# Locating a crystal with a set Fermi velocity among crystals that contain chlorine

Calculations with LDA in GPAW 26.7.0 are made for one candidate at a time to find which of 10 crystals that contain chlorine has a Fermi velocity of 2.59 ×10⁵ m/s to within 0.09 ×10⁵ m/s. Relaxation of the structures had been done separately with PBE+D3(BJ).

The table below gives the mean atomic mass of every candidate, known in advance.

\begin{tabular}{lrr}
\hline
candidate & structure & mean atomic mass (u) \\
\hline
CuCl2 & fluorite & 44.8 \\
CuCl2 & CdI2 type & 44.8 \\
CuCl2 & R-3m & 44.8 \\
VAsCl & P3m1 & 53.8 \\
HfCl & R-3m & 107.0 \\
TaAsCl & R3m & 97.1 \\
HfSbCl & P3m1 & 111.9 \\
CuBrCl & Cm & 59.6 \\
Fe2AsCl & P4mm & 55.5 \\
ZrCl & R-3m & 63.3 \\
\hline
\end{tabular}

In earlier results for crystals that contain chlorine, mean atomic masses and Fermi velocities mostly moved in the same direction: a higher mean atomic mass, a higher Fermi velocity. This trend guides the selection here.

1. The first candidate is ZrCl. Its Fermi velocity comes out as 2.10 ×10⁵ m/s.
2. Too low. Moving to a higher mean atomic mass, HfCl (107.0 u) is calculated and yields 2.62 ×10⁵ m/s.

The value agrees with 2.59 ×10⁵ m/s within tolerance, which identifies this crystal as the one being searched for.